Matching a target effective electron mass within crystals of four elements

Using PBE in CP2K, we compute the effective electron mass of 12 crystals of four elements one by one until a candidate reaches 0.20 mₑ within 0.02 mₑ.

The table below gives the minimum direct gap of every candidate from earlier calculations.

| candidate | structure | minimum direct gap (eV) |
|---|---|---|
| ScNbPb2O6 | Amm2 | 2.7 |
| HfTiGe2O6 | Pmm2 | 2.2 |
| LaLuAl2O6 | Pmma | 4.3 |
| HfCdCu2O4 | C2/m | 1.3 |
| KGe2BiP4 | I-4 | 0.5 |
| Tl6SbPO6 | Cm | 0.9 |
| LiYSO | P3m1 | 2.7 |
| TiGe2SnO8 | Cmmm | 1.6 |
| MgZn2Cd2O5 | R3m | 0.3 |
| Y2GaInN4 | P-42m | 0.4 |
| Rb2CaSnBr6 | P4/mmm | 1.3 |
| ZrHf2SiO8 | I-4m2 | 4.1 |

The choice follows a trend from earlier results: among crystals of four elements, a larger minimum direct gap mostly comes with a larger effective electron mass. The first candidate is ZrHf2SiO8, whose effective electron mass comes out at 0.61 mₑ. The result lies above the target, which points to HfTiGe2O6 with its smaller minimum direct gap of 2.2 eV. It yields 0.46 mₑ. The value exceeds the target. We therefore choose Tl6SbPO6, whose minimum direct gap is smaller at 0.9 eV, and obtain 1.01 mₑ. Contrary to the rule of thumb, Tl6SbPO6 takes the value further from the target. The minimum direct gap evidently does not decide the outcome alone, and the search goes on. To bring the value down, we move to MgZn2Cd2O5, which has a smaller minimum direct gap (0.3 eV). Its result is 0.10 mₑ. A straight line through the last two results puts the target at a minimum direct gap of about 0.4 eV. Of the remaining candidates, Y2GaInN4 comes closest (0.4 eV) and gives 0.21 mₑ. With this result inside the tolerance, the search identifies this crystal and concludes after five runs.